At which strain along [110] under uniaxial stress does LiAg (CsCl type) reach a uniaxial stress of 0.7 GPa, within 0.1 GPa? We answer this with vdW-DF-C09 calculations in SIESTA. Runs can only be done at -2, -1, +1 and +2 %.

We start at −2 % and obtain −1.0 GPa. It is known that more stretching needs more tensile stress. As the current value is too low, the search moves to +1 % and obtains 0.8 GPa. That is close enough to the target of 0.7 GPa, and the search stops here. For exactly 0.7 GPa, interpolation between runs suggests about +0.83 %.